### Picking a crystal with a set density of states near the Fermi level from crystals that contain tantalum

The aim is to find, among 16 crystals that contain tantalum, a crystal with a density of states near the Fermi level of 0.48 states/eV per atom within 0.04 states/eV per atom. Candidates are calculated one after another with r2SCAN+SOC in the unnamed code. The crystal structures had been relaxed with PBEsol before these calculations.

For every candidate, the mean atomic mass is known in advance and given below.

| candidate | structure | mean atomic mass (u) |
|---|---|---|
| TiTaC2 | R-3m | 63.2 |
| ZrTaW2 | P2/m | 160.0 |
| ScTaC2 | R-3m | 62.5 |
| TiTaW2 | P2/m | 149.1 |
| TaW2Si3Ge3 | Cm | 94.5 |
| ZrTaTe2Se2 | P2/m | 114.2 |
| Ta2WN3 | P-62m | 98.0 |
| TaSbSe4 | Cmmm | 103.1 |
| TaGe | I-4m2 | 126.8 |
| TaInSe4 | Cmmm | 101.9 |
| Ta2RuN3 | P-62m | 84.2 |
| Hf2TiTaSi4 | Pm | 87.3 |
| Ta3V | P2/m | 148.4 |
| TaMo2 | Fmmm | 124.3 |
| TaNbN2 | P-6m2 | 75.5 |
| Hf3TaC4 | P4/mmm | 95.6 |

For crystals that contain tantalum, earlier results suggest that the mean atomic mass and the density of states near the Fermi level tend to rise together. Candidates with a higher mean atomic mass are therefore expected to have a higher density of states near the Fermi level.

For TaNbN2, the first candidate, the calculated density of states near the Fermi level is 0.17 states/eV per atom. This is too low, so a crystal with a higher mean atomic mass is tried next: TaInSe4, whose mean atomic mass is 101.9 u. It gives 0.17 states/eV per atom. The value falls short of the target, so the next choice is TaGe, whose mean atomic mass is higher at 126.8 u. Its result is 0.53 states/eV per atom. A linear estimate from the last two results places the target near a mean atomic mass of 123.3 u. The closest remaining candidate is TaMo2 (124.3 u), which yields 0.48 states/eV per atom. This crystal meets the target within the tolerance, which ends the search after four runs.